In this part we want to find the biaxial strain in the (010) plane at which the in-plane stress of TiTaSiGe (Pmm2) reaches 1.288 GPa, within 0.300 GPa. To answer this we ran calculations with PBEsol in VASP. The runs were limited to -1.6, -0.8, +0.8 and +1.6 %, so no other settings were available to us.

At -1.6 %, the result is -3.344 GPa. Since more stretching needs more tensile stress and our value was too low, it made sense to try +0.8 % next. That run gave 1.456 GPa. That does it. +0.8 % gives 1.456 GPa, and we reached the target of 1.288 GPa in two runs. To hit 1.288 GPa exactly, interpolation between the runs suggests a setting of about +0.716 %.